The question is at which biaxial strain in the (0001) plane the band gap of SiSnC2 (P6_3mc) reaches 0.891 eV, within 0.010 eV. This is answered by calculations with PBE in VASP 6.6.1. Only a fixed set of settings can be used for the runs, namely -2.4, -1.6, -0.8 and 0 %.

The first run, at -0.8 %, gives 1.055 eV. This is too high, and from one run the direction to go is not known, so a second run is made at -2.4 %. It gives 0.896 eV. The target of 0.891 eV is thus met within tolerance, and the search stops here.